A search over the strain along [010] under uniaxial stress for a chosen density of TiTaAl4 (Imma)

Using MACE-MPA-0 in MACE, we seek the strain along [010] under uniaxial stress for which the density of TiTaAl4 (Imma) comes to 5.892 g/cm³, allowing a tolerance of 0.004 g/cm³. Runs were possible at -1.5, 0, +1.5 and +3 % and at no other settings, which limits the question to these points.

The search opens with a run at 0 %, which gives 5.865 g/cm³. The value so far was too low. Because stretching a crystal usually lowers its density, the next run used −1.5 %, which gave 5.892 g/cm³. That is close enough to the target of 5.892 g/cm³, and the search is complete after two runs.